Matching a set band gap within a group of crystals of space group R-3m

Search over 9 crystals of space group R-3m for a band gap of 5.2 eV within 0.2 eV. Method: G0W0@PBE in ABINIT 10.8.3, one candidate per run. All structures had been relaxed with PBEsol first.

Each candidate's mean atomic mass is known beforehand and given below.

| candidate | mean atomic mass (u) |
|---|---|
| RbClF2 | 39.7 |
| NaClF2 | 24.1 |
| Cu2Se | 68.7 |
| Cu2O | 47.7 |
| ScAlN2 | 25.0 |
| Cu3AgO2 | 55.1 |
| Cu2S | 53.1 |
| ScGaN2 | 35.7 |
| CsICl2 | 82.7 |

Among crystals of space group R-3m, a higher mean atomic mass has mostly gone with a smaller band gap in earlier results, and the choice follows this.

For RbClF2, tried first, the band gap comes out at 7.3 eV. Too high. Next is Cu3AgO2, whose mean atomic mass is higher (55.1 u). Result: 1.4 eV. By a straight line through the last two results, the target lies at a mean atomic mass of about 45.2 u, so Cu2O (47.7 u) is next: 2.2 eV. The search closes without a find. Between 39.7 u and 47.7 u, where the results and the guiding rule put the mean atomic mass of the wanted crystal, there is no untried candidate. Of all results, the one for RbClF2 came closest, at 7.3 eV.